Which of 13 films with (010) faces that contain germanium has a work function of 4.488 eV, to within 0.030 eV? We calculate the work function for one candidate at a time, using PBE in Quantum ESPRESSO. Earlier calculations provide the following values of the mean nearest-neighbour distance for the candidates.

```
candidate       crystal structure    film  mean nearest-neighbour distance (Å)
W3SiGe5(010)                 Fmm2  21.2 Å                               2.6217
MoSiGe(010)                P2_1/m   3.4 Å                               2.4702
NiPdSiGe(010)              Pmc2_1  18.2 Å                               2.3731
GeSn(010)                    Fmmm   5.5 Å                               2.6861
Si2GeC5(010)                   Cm   7.5 Å                               1.6816
VMoGe4(010)                P2_1/m   3.4 Å                               2.5317
PdPtGe2(010)               Pmn2_1  11.6 Å                               2.5189
PtIrGe2(010)               Pmc2_1  12.5 Å                               2.4645
W2MoSi5Ge(010)                 Cm   6.9 Å                               2.5511
NiPtGe2(010)               Pmc2_1  12.1 Å                               2.4195
NiGe(010)                    Pnma   3.5 Å                               2.3903
TiNiGe(010)                  Pnma   5.6 Å                               2.4220
RbRu2Ge2(010)                Fddd   8.0 Å                               2.6041
```

We can use earlier results for films with (010) faces that contain germanium here: those with a larger mean nearest-neighbour distance mostly have a smaller work function, so this guides the choice.

1. The first candidate is W3SiGe5(010). Its work function comes out as 4.349 eV.
2. The result is below the target, so the next candidate should have a smaller mean nearest-neighbour distance. We choose VMoGe4(010), with 2.5317 Å, and get 4.443 eV.
3. Using a linear estimate from the last two results, the target should lie at a mean nearest-neighbour distance of about 2.4886 Å. The nearest candidate left is MoSiGe(010), at 2.4702 Å, which gives 4.508 eV.

The result is near enough to 4.488 eV, and this crystal is the one we wanted.